The aim was to find the biaxial strain in the (001) plane that brings the mean nearest-neighbour distance of ZrHfO4 (I4_1/a) to 2.0782 Å, within 0.0010 Å. The calculations used PBE in GPAW. Calculations are available only at 0, +1, +2 and +3 %.

The starting point was 0 %, which gave 2.0666 Å.

So far the result is too low. It is known that stretching a crystal usually moves its atoms apart. The search therefore moves to +2 %. There the value is 2.0810 Å.

With the target between the results at 0 % and +2 %, the next run was placed at +1 %. It yielded 2.0741 Å.

The search ends without a suitable setting. The neighbouring settings +1 % and +2 % bracket the target of 2.0782 Å. Both results lie outside the tolerance. The nearer result is 2.0810 Å, obtained at +2 %. Linear interpolation places the target at about +1.6 %.